### Finding the share of Zn replaced by Cd at which ZnTe (wurtzite) reaches a given band gap

The task is to determine at which share of Zn replaced by Cd the band gap of ZnTe (wurtzite) comes to 0.944 eV within 0.060 eV. Each run is a PBEsol calculation in Quantum ESPRESSO 7.5. The setting cannot be varied freely here, because results can be obtained at 0, 16.7, 66.7, 83.3 and 100 % and at no other values.

Our first run is made at 100 %, and it gives 0.659 eV. With the first setting taken from one end of the range, the value it gives is too low, and so the search can only continue in one direction. Moving on to 83.3 %, we obtain 0.713 eV. If the last two results are joined by a straight line, the target falls at about 12 %. We calculate at 16.7 %, the available setting nearest to it, and get 1.112 eV. From a linear estimate through the last two runs, the target should lie near 45 %. The closest setting on offer is 66.7 %, which gives 0.824 eV. The target of 0.944 eV falls between the results for 16.7 % and 66.7 %, two neighbouring settings, and neither of these results lies within the tolerance. The nearer is 66.7 %, at 0.824 eV. If the result changed linearly between the two settings, the target would be reached at about 46 %.